To find where the mean nearest-neighbour distance of BaSrTi2O6 (P4mm) comes to 2.064 Å, within 0.003 Å, we vary the biaxial strain in the (001) plane and calculate each setting with CHGNet 0.3.0 in the chgnet package. We can compute the crystal only at -1.5, 0, +1.5 and +3 %.

The first run, at 0 %, gives 2.083 Å. So far the result is too high, and physics points the way: stretching a crystal usually moves its atoms apart. The search therefore tries -1.5 % and obtains 2.064 Å. That meets the target of 2.064 Å within the tolerance, so no further runs are needed.